The aim of this search is to identify, among 10 crystals of space group Cmmm that contain bromine, one whose effective electron mass equals 0.21 mₑ to within 0.01 mₑ. Each candidate was calculated individually with VASP 6.6.1 at the PBEsol level.

The band gap of each candidate, as known from earlier calculations, is listed in the table below.

<table>
<tr><th>candidate</th><th>band gap (eV)</th></tr>
<tr><td>Cs2Ca2BrCl5</td><td>5.03</td></tr>
<tr><td>Cs2Ba2BrCl5</td><td>4.46</td></tr>
<tr><td>Cs2Sn2BrCl5</td><td>0.48</td></tr>
<tr><td>Rb2Ca2BrCl5</td><td>4.63</td></tr>
<tr><td>Cs2Ge2BrCl5</td><td>0.50</td></tr>
<tr><td>Cs2Pb2BrCl5</td><td>1.87</td></tr>
<tr><td>Cs2Pb2IBr5</td><td>1.46</td></tr>
<tr><td>Cs5Br2Cl3</td><td>4.69</td></tr>
<tr><td>Sr2Br2O</td><td>3.22</td></tr>
<tr><td>SrBrCl</td><td>4.76</td></tr>
</table>

Previous results for crystals of space group Cmmm that contain bromine show a general tendency for the effective electron mass to be larger when the band gap is larger, and candidates were chosen with this in mind.

The first candidate is Cs2Pb2BrCl5, for which the effective electron mass comes out at 0.27 mₑ. This is too high, so a crystal with a smaller band gap was chosen next: Cs2Ge2BrCl5, with a band gap of 0.50 eV. It gives 0.11 mₑ. Joining the last two points by a straight line suggests a band gap of roughly 1.36 eV. We therefore calculated Cs2Pb2IBr5 (1.46 eV), the closest of those left, obtaining 0.21 mₑ. This is the crystal sought, identified after three runs.